The question here is which biaxial strain in the (001) plane gives Nb2Pd3S8 (Pbam) a volume per atom of 21.3 Å³, to within 0.1 Å³. Calculations with PET-OMat-S, run in UPET 0.3.1, are used to answer it. We can perform runs at -2.25, -1.5, -0.75 and 0 %, but at no other settings.

A first calculation at 0 % returns 21.6 Å³. So far the result is too high. It is known that stretching a crystal usually gives it more volume. The search therefore continues with −1.5 %, and the calculation returns 21.0 Å³. Assuming a straight-line dependence through the last two runs, the target would be met at about −0.75 %. At −0.75 %, the nearest available setting, the result is 21.3 Å³. This value satisfies the tolerance, so the protocol stops at this point.